Target for this search: a density of 11.44 g/cm³ for Ni2Ir3RuSi3 (P3m1), within 0.01 g/cm³, set by choosing the strain along [0001] under uniaxial stress. The runs are done with r2SCAN in VASP 6.6.1. We can run the calculations at -3, -2, -1 and 0 %, and at no other settings.

Starting at -3 %, the calculation gives 11.53 g/cm³. Our value at this stage is too high, and stretching a crystal usually lowers its density. The next setting is therefore -2 %, with a result of 11.49 g/cm³. The linear estimate through the last two points is about -0.7 %. At -1 %, the nearest setting available, the result is 11.44 g/cm³. With this result inside the tolerance, no further runs are needed.